Which of these 14 crystals of space group R-3 reaches an elastic constant C33 of 303.77 GPa, to within 10.00 GPa? Candidates were calculated one by one, MACE-MPA-0+D3(BJ) in MACE 0.3.16. Known mean nearest-neighbour distances from earlier calculations, per candidate:

```json
[
  {"candidate": "Na2TaNbO6", "mean nearest-neighbour distance (Å)": 2.070},
  {"candidate": "YAlO3", "mean nearest-neighbour distance (Å)": 1.972},
  {"candidate": "YAl3O6", "mean nearest-neighbour distance (Å)": 1.897},
  {"candidate": "Ce2AlGaO6", "mean nearest-neighbour distance (Å)": 2.008},
  {"candidate": "GeBiTe3", "mean nearest-neighbour distance (Å)": 2.694},
  {"candidate": "Li2TaVO6", "mean nearest-neighbour distance (Å)": 1.919},
  {"candidate": "GePTe3", "mean nearest-neighbour distance (Å)": 2.614},
  {"candidate": "Sc2AlGaO6", "mean nearest-neighbour distance (Å)": 1.939},
  {"candidate": "ScGa3O6", "mean nearest-neighbour distance (Å)": 1.952},
  {"candidate": "NaTaO3", "mean nearest-neighbour distance (Å)": 2.011},
  {"candidate": "Li2NbSbO6", "mean nearest-neighbour distance (Å)": 1.972},
  {"candidate": "Li2NbBiO6", "mean nearest-neighbour distance (Å)": 1.989},
  {"candidate": "La2TiPbO6", "mean nearest-neighbour distance (Å)": 2.109},
  {"candidate": "Li2TaNbO6", "mean nearest-neighbour distance (Å)": 1.984}
]
```

Among crystals of space group R-3, a larger mean nearest-neighbour distance has mostly gone with a lower elastic constant C33 in earlier results, so the search uses that. Li2NbSbO6 first: 240.72 GPa. Too low. Moving to a smaller mean nearest-neighbour distance, I ran YAl3O6 (mean nearest-neighbour distance 1.897 Å) and got 309.37 GPa. That is close enough to 303.77 GPa to be within the tolerance, so this crystal is the one sought.